**Adjusting the pressure to set the product of resistivity and mean free path of ZrRu (CsCl type)**

We determine, through calculations with PBE in VASP, the pressure at which the product of resistivity and mean free path of ZrRu (CsCl type) equals 17.051 ×10⁻¹⁶ Ω m² within 0.080 ×10⁻¹⁶ Ω m². Only the settings 0, 2, 4, 6 and 8 GPa were available for the calculations, and any answer must be drawn from them.

A first calculation at 2 GPa gives 16.685 ×10⁻¹⁶ Ω m². This is too low, and a single run does not show which way to go, so a second run is made at 4 GPa. It gives 16.216 ×10⁻¹⁶ Ω m². The straight line through the two latest points crosses the target at about 0.4 GPa, and the nearest available setting, 0 GPa, yields 17.101 ×10⁻¹⁶ Ω m². That is close enough to the target of 17.051 ×10⁻¹⁶ Ω m², and the search is complete after three runs.